# Search over biaxial strain in the (100) plane for a wanted band gap of Mg2SiSnN4 (I-4)

The biaxial strain in the (100) plane at which the band gap of Mg2SiSnN4 (I-4) reaches 2.415 eV, within 0.020 eV, was determined by calculations with LDA in CP2K. All structures used here had first been relaxed with PBEsol. The answer has to be looked for among -3, -1.5, 0, +1.5 and +3 %, since runs are possible at these settings only.

First, a run at 0 % was made, giving 2.353 eV. Too low a value was obtained, and one run does not show which way to go. A second run at −1.5 % gave 2.416 eV. The tolerance is met by this value, so the search was concluded. By interpolation between the runs, exactly 2.415 eV would be reached at about −1.48 %.